Which of the niobium vacancies in crystals that contain carbon has the wanted defect formation energy?

The task is to find which of 14 niobium vacancies in crystals that contain carbon has a defect formation energy of 3.937 eV, within 0.090 eV. For this, the defect formation energy of one candidate after another is calculated with r2SCAN, using the unnamed plane-wave code. Earlier calculations have provided the maximum shift of a host atom of all candidates. They are collected in the following table.

```
candidate   crystal structure                                                                    defect  max. shift of a host atom (Å)
TaNb2C3                  P2/m                                Nb vacancy (site 3 of 3), cell of 23 atoms                           0.09
Nb4P3C                   P3m1                                Nb vacancy (site 6 of 8), cell of 47 atoms                           0.22
Nb4C3                    R-3m                                Nb vacancy (3-fold site), cell of 27 atoms                           0.14
HfNbCN                    R3m                                              Nb vacancy, cell of 27 atoms                           0.13
Nb2CO                    Imm2                        Nb vacancy (next to 4 C and 2 O), cell of 35 atoms                           0.13
HfTa2Nb2C5                R3m                                Nb vacancy (site 2 of 2), cell of 29 atoms                           0.11
Ta2NbC3                 P-3m1                                              Nb vacancy, cell of 23 atoms                           0.12
TiTaNbC3                   Cm  Nb vacancy, +0.75% biaxial strain in the (10-10) plane, cell of 23 atoms                           0.07
TiNbCN                  P-6m2                                Nb vacancy (next to 5 C), cell of 35 atoms                           0.08
Nb4WCN4                  P3m1                                Nb vacancy (site 2 of 4), cell of 39 atoms                           0.24
HfNbC2                 P4/mmm                                              Nb vacancy, cell of 31 atoms                           0.14
Ta3Nb2C5                 R-3m                                              Nb vacancy, cell of 39 atoms                           0.09
Nb6AlSiC4               P-6m2                                Nb vacancy (site 1 of 3), cell of 47 atoms                           0.11
TaNb2VC3                  R3m                                Nb vacancy (3-fold site), cell of 27 atoms                           0.15
```

Earlier results for niobium vacancies in crystals that contain carbon show that those with a larger maximum shift of a host atom mostly have a lower defect formation energy. This is used to guide the choice of the next candidate.

The first candidate is the Nb vacancy in HfNbC2, for which a defect formation energy of 5.974 eV is obtained. The value is too high. The next candidate is therefore the Nb vacancy in Nb4WCN4, whose maximum shift of a host atom of 0.24 Å is larger, and 3.791 eV is found for it. By a linear estimate through the last two points, a maximum shift of a host atom of about 0.23 Å would be needed. Of the candidates not yet calculated, the Nb vacancy in Nb4P3C comes nearest, at 0.22 Å, and its result is 1.419 eV. With the Nb vacancy in Nb4P3C, the search has moved away from the target, contrary to the rule of thumb. Maximum shift of a host atom is thus only a rough guide, and further candidates are tried. A smaller maximum shift of a host atom should bring the value up, so the Nb vacancy in TaNb2VC3 is chosen, with 0.15 Å. Its result is 3.945 eV. With this crystal the target is reached, so no further candidates need to be calculated.